Selecting among crystals that contain gallium by band gap

Which of 13 crystals that contain gallium has a band gap of 2.39 eV, within 0.08 eV? The band gap is calculated with SCAN in VASP 6.6.1, one candidate at a time. All calculations use crystal structures relaxed previously with PBEsol. Below, each candidate is listed with its known mean atomic mass.

```
candidate           mean atomic mass (u)
CeGa2Ag2 (I4/mmm)                   99.1
GaInN2 (Cm)                         53.1
GaP (wurtzite)                      50.3
ZnGa2Se4 (I-4)                      74.4
ScGa2In3N6 (Cm)                     51.1
GaIn3N4 (Cm)                        58.8
GaIn3SbAs3 (Pmm2)                   95.1
GaIn4Sb3As2 (Imm2)                 104.4
AlGaIn2N4 (R3m)                     47.8
GaIn2As2N (Imm2)                    77.2
Al2GaInN4 (P-42m)                   36.8
Cs2GaAuCl6 (Fm-3m)                  74.5
GaInSbP (P3m1)                      84.3
```

The choice among crystals that contain gallium is guided by earlier results. Within crystals that contain gallium, a higher mean atomic mass mostly comes with a smaller band gap.

GaP comes first and gives a band gap of 1.68 eV.

Too low, so the search moves to a lower mean atomic mass. Al2GaInN4, with 36.8 u, gives 2.34 eV.

This is the crystal sought. The search took two runs.